Let me now determine at which strain along [100] under uniaxial stress the mean nearest-neighbour distance of Zn2Hg2TeSe3 (Pm) equals 2.549 Å to within 0.001 Å. I calculate it with PET-OMAD-S, running UPET. My calculations are limited to the following settings: -2.4, -1.2, 0, +1.2 and +2.4 %.

Starting at -2.4 %, I find 2.530 Å. Since the value is too low and stretching a crystal usually moves its atoms apart, I shift to -1.2 %. The result there is 2.535 Å.

A linear estimate based on the last two runs points to about +2.2 %. At +2.4 %, the nearest available setting, the result is 2.553 Å. A straight line through the last two runs reaches the target at about +1.6 %. The nearest setting available is +1.2 %, which gives 2.547 Å. Between +1.2 % and +2.4 % there is no further setting to try, and the target 2.549 Å lies between their results. Neither result is within the tolerance. I take +1.2 % as the closest, giving 2.547 Å, and estimate by a straight line that +1.6 % would hit the target.